Which of 9 crystals of space group Cmcm has a density of states near the Fermi level of 0.479 states/eV per atom, within 0.020 states/eV per atom? The density of states near the Fermi level is calculated with WC in SIESTA, one candidate at a time.

The table lists the mean nearest-neighbour distance of each candidate from earlier calculations.

\begin{tabular}{lr}
\hline
candidate & mean nearest-neighbour distance (Å) \\
\hline
MoB & 2.082 \\
CaCuSO & 2.163 \\
Re3B & 2.224 \\
CaCuSeO & 2.208 \\
LaAu & 3.076 \\
SrCuO2 & 2.041 \\
NiB & 1.937 \\
SrBi & 3.397 \\
SrPb & 3.269 \\
\hline
\end{tabular}

We rely on a trend seen in crystals of space group Cmcm. There, the density of states near the Fermi level is mostly higher when the mean nearest-neighbour distance is larger. The trend applies only to crystals of space group Cmcm.

The first candidate is CaCuSO. Its density of states near the Fermi level comes out at 0.593 states/eV per atom.

Above target. We move to a smaller mean nearest-neighbour distance and calculate NiB, at 1.937 Å. This gives 0.284 states/eV per atom.

The last two results, joined by a straight line, suggest a mean nearest-neighbour distance of about 2.080 Å. Next is MoB, whose mean nearest-neighbour distance of 2.082 Å comes nearest. It gives 0.447 states/eV per atom.

The range from 2.082 Å to 2.163 Å is where the wanted mean nearest-neighbour distance should lie. That range follows from the results so far and the rule that guided the search. It contains no untried candidate. The closest result was 0.447 states/eV per atom, for MoB. The search ends here without a match.